### Shear modulus across crystals that contain arsenic and choice of a crystal with the wanted value

Here the question is which of 14 crystals that contain arsenic reaches a shear modulus of 36 GPa within 1 GPa, answered by calculating one candidate at a time with PET-OMat-S in UPET.

Each candidate's mean nearest-neighbour distance has been obtained in earlier calculations. The values are summarised in the following table.

| candidate | mean nearest-neighbour distance (Å) |
|---|---|
| LiBeAs (P4/nmm) | 2.435 |
| AlGa3Sb2As2 (P1) | 2.542 |
| In4SbAs2P (Pm) | 2.659 |
| Ga3In4AsP6 (Cm) | 2.459 |
| Al3In2AsP4 (Imm2) | 2.428 |
| NbAsI (Cm) | 2.628 |
| GaIn4Sb3As2 (Cm) | 2.675 |
| Al3In2SbAs4 (R3m) | 2.534 |
| Al2In3As3P2 (R3m) | 2.518 |
| CrFeBAs (Pmn2_1) | 2.115 |
| Al2Ga2AsP3 (Fmm2) | 2.394 |
| AlGa2AsP2 (P3m1) | 2.397 |
| AlGa2In2As4P (Cm) | 2.494 |
| Al4SbAs3 (Amm2) | 2.510 |

For crystals that contain arsenic, earlier results indicate that the shear modulus is mostly lower where the mean nearest-neighbour distance is larger. This relation was used to choose candidates.

First in line is NbAsI, yielding 16 GPa.

Since the value is below the target, the next choice is AlGa2AsP2, whose mean nearest-neighbour distance is smaller at 2.397 Å. The result is 45 GPa.

From a straight line through the two most recent results, the target corresponds to a mean nearest-neighbour distance of roughly 2.469 Å. The nearest remaining candidate, Ga3In4AsP6 (2.459 Å), gives 36 GPa.

Because this result lies within the tolerance, this crystal is the one sought, identified after three runs.